Finding the pressure that gives Bi2O3 (P-3m1) the wanted density

For Bi2O3 (P-3m1) I looked for the pressure that gives a density of 10.08 g/cm³, accepting a deviation of up to 0.02 g/cm³. The calculations were done with PBE in GPAW. I can run the calculation at 0, 1.5, 3 and 4.5 GPa and at no other setting.

A first calculation at 1.5 GPa yields 9.95 g/cm³. Status: the value is too low. From physics, pressure raises the density. I therefore ran 4.5 GPa next, which returned 10.19 g/cm³. A straight line through the last two runs reaches the target at about 3.1 GPa. The nearest available setting is 3 GPa, which gives 10.07 g/cm³. That is within tolerance, so I stopped there.